## The pressure needed for a chosen density in RbPbI2Br (P4/mmm)

The question is at which pressure the density of RbPbI2Br (P4/mmm) reaches 5.107 g/cm³, within 0.040 g/cm³. We answer it with PBEsol calculations in GPAW 26.7.0. The settings we can actually compute are 0, 1, 2, 3 and 4 GPa, and no others.

At 0 GPa the result is 4.545 g/cm³. The current value is too low, and pressure raises the density. So the next run uses 1 GPa. The result is 4.770 g/cm³. That step went the right way but not far enough, so we go on to 3 GPa. It gives 5.133 g/cm³. That lands within the tolerance around the target 5.107 g/cm³, and we stop.